This part records a search among 14 crystals that contain gallium for a band gap of 2.970 eV, within 0.100 eV. Each candidate was calculated on its own with r2SCAN in the unnamed plane-wave code.

Here are the candidates with their mean nearest-neighbour distance, as found in earlier calculations:

```
candidate,structure,mean nearest-neighbour distance (Å)
Ga4Sb2AsP,Cm,2.462
GaAg2BSe4,I-4,2.267
Al3Ga2BN6,P3m1,1.818
AlGaPN,P222_1,2.068
Ga2In5Sb7,R3m,2.764
GaAlSb2,P4/mmm,2.853
RbGaSbH,P3m1,2.167
Sc3Al3Ga2In3BN12,P3,1.906
Ga3As2P,I-4m2,2.413
AlGa2AsN2,C222_1,2.034
AlGaAs2N4,P3m1,1.911
AlGa5N6,R3,1.921
GaS,rock salt,2.608
Ga4SiSnO10,Amm2,1.864
```

I chose candidates using a trend from earlier results for crystals that contain gallium. Within this group, a larger mean nearest-neighbour distance is mostly accompanied by a smaller band gap.

The search began with AlGaPN, which gave a band gap of 0.000 eV. The value lies below the target, so I went on to Al3Ga2BN6, whose mean nearest-neighbour distance is smaller (1.818 Å). It gave 3.477 eV. Following a straight line through the last two results leads to a mean nearest-neighbour distance of about 1.854 Å. I ran Ga4SiSnO10, the nearest remaining candidate at 1.864 Å, and obtained 3.038 eV. The value is close enough to 2.970 eV, so this crystal is the one I wanted, found after three runs.